For CdTe (zinc blende), the task is to find the biaxial strain in the (001) plane at which the minimum direct gap comes to 0.58 eV, give or take 0.01 eV. The runs were done with PBEsol in VASP. Since the calculations can only be done at 0, +1, +2 and +3 %, the question really comes down to which of these settings gets closest.

I started at +3 %, which gives 0.45 eV.

Starting at an extreme setting has a useful consequence here: the value was too low, so every remaining candidate lies on the same side. The next run used +2 % and returned 0.51 eV.

A linear estimate from the last two runs suggests +0.8 %. I ran the nearest available setting, +1 %, and got 0.58 eV.

That is within the tolerance, so the search stops here.

For reference, here is every run in the order it was done.

```
strain (%)  minimum direct gap (eV)
3                              0.45
2                              0.51
1                              0.58
```